This section searches 13 crystals of space group C222 that contain silicon for a maximum zone-centre phonon frequency without LO shift of 384.46 cm⁻¹, with a tolerance of 2.00 cm⁻¹. The calculations use PET-OMAD-S in UPET and proceed candidate by candidate.

The following table gives the mean nearest-neighbour distance of the candidates. The values come from earlier calculations.

```
candidate   mean nearest-neighbour distance (Å)
Ta2NbSi6                                  2.565
Ta2MoSi6                                  2.547
ZrHfSi2O8                                 1.830
Hf2TiSi6                                  2.593
TiNb2Si6                                  2.548
W2MoSi6                                   2.556
HfV2Si6                                   2.501
Ti2TaSi6                                  2.540
WMo2Si6                                   2.553
Ta3Si2Ge4                                 2.600
HfMo2Si6                                  2.541
HfTa2Si6                                  2.581
ZrTa2MoSi8                                2.551
```

Among crystals of space group C222 that contain silicon, a larger mean nearest-neighbour distance has in earlier results mostly gone together with a lower maximum zone-centre phonon frequency without LO shift. The search draws on this tendency.

We begin with Hf2TiSi6, which gives 361.62 cm⁻¹.

This is too low, so a crystal with a smaller mean nearest-neighbour distance comes next. It is W2MoSi6, with a mean nearest-neighbour distance of 2.556 Å, and it gives 410.84 cm⁻¹.

The next candidate, HfTa2Si6, has a larger mean nearest-neighbour distance of 2.581 Å, since the last result was too high. It gives 384.65 cm⁻¹.

The result falls within the tolerance around the target. This crystal is therefore the one looked for, found after three runs.